**Finding the biaxial strain in the (110) plane that gives AlGaCdS4 (I-4) a chosen minimum direct gap**

Which biaxial strain in the (110) plane gives AlGaCdS4 (I-4) a minimum direct gap of 2.42 eV, within 0.01 eV? We find out by calculation with PBE in VASP. Structure relaxation was done separately, with PBEsol. Runs are available only at -3, -2, -1 and 0 %.

First run: at 0 %, the result is 2.49 eV.

The search starts at the edge of the range of settings. That first value is already too high. So every remaining candidate lies on one side. Next comes -2 %. The result is 2.42 eV.

The result is close enough to 2.42 eV. The search is complete after two runs.